Which of 14 crystals of space group R-3m has a maximum zone-centre phonon frequency without LO shift of 714 cm⁻¹, within 40 cm⁻¹? The maximum zone-centre phonon frequency without LO shift is calculated for one candidate at a time with WC in SIESTA. For each candidate, earlier calculations provide the volume per atom:

| candidate | volume per atom (Å³) |
|---|---|
| Ba2ZnB2O6 | 12.300 |
| Na4HgAs2 | 27.866 |
| MgGa2P2 | 19.499 |
| MgGa2As2 | 21.616 |
| Sr3Bi2O8 | 16.882 |
| MgHgO2 | 13.418 |
| KPb3 | 32.025 |
| MgGa2Sb2 | 26.388 |
| CaCN2 | 14.384 |
| Tl2BrCl | 33.595 |
| Li2HCl | 12.975 |
| CaPbF4 | 15.079 |
| LaCuO2 | 17.702 |
| Pb2SO | 21.325 |

Guiding the choice is a trend seen in earlier results for crystals of space group R-3m: a larger volume per atom mostly goes with a lower maximum zone-centre phonon frequency without LO shift.

Starting with LaCuO2, the calculation gives 643 cm⁻¹.

With the value below the target, CaPbF4 is tried next for its smaller volume per atom of 15.079 Å³. The result is 331 cm⁻¹.

Against the rule of thumb, CaPbF4 moved the result away from the target. Clearly the volume per atom is not the only factor, and the search goes on. Since the result is too low, the next candidate has a smaller volume per atom. Ba2ZnB2O6, with 12.300 Å³, gives 1197 cm⁻¹.

Next is MgHgO2, with a volume per atom of 13.418 Å³, closest among the remaining candidates to the estimate of 13.850 Å³ from a straight line through the last two results. It gives 655 cm⁻¹.

For Li2HCl, chosen for its smaller volume per atom of 12.975 Å³ after a result that was too low, the calculation gives 750 cm⁻¹.

That is close enough to 714 cm⁻¹, so the search stops after five runs.